The target is a density of 10.47 g/cm³, within 0.20 g/cm³, among 10 crystals that contain titanium. We evaluate the candidates singly with PET-OMAD-S in UPET. Each candidate comes with a known mean atomic mass, listed below.

\begin{tabular}{lr}
\hline
candidate & mean atomic mass (u) \\
\hline
Ti2Al5Mo (Pmm2) & 40.8 \\
TiSi (NiAs type) & 38.0 \\
Ti3TaNb2C6 (P2/m) & 48.5 \\
TiCu (P4/nmm) & 55.7 \\
Ti2O3 (R-3c) & 28.7 \\
ZrHf2TiN4 (P2/m) & 69.0 \\
TiNbN2 (P4/mmm) & 42.2 \\
TiWO5 (Amm2) & 44.5 \\
Ti3WN4 (P-3m1) & 47.9 \\
Ti2C (Fd-3m) & 35.9 \\
\hline
\end{tabular}

The search draws on earlier results for crystals that contain titanium, in which the density is mostly higher where the mean atomic mass is higher.

The search starts with TiWO5 and yields 5.73 g/cm³. Since the value lies below the target, we choose a higher mean atomic mass and calculate TiCu (55.7 u), which gives 6.69 g/cm³. The result falls short of the target. We therefore pick ZrHf2TiN4, whose mean atomic mass is higher at 69.0 u, and obtain 10.40 g/cm³. It is the crystal the search is after, so no further candidate is checked.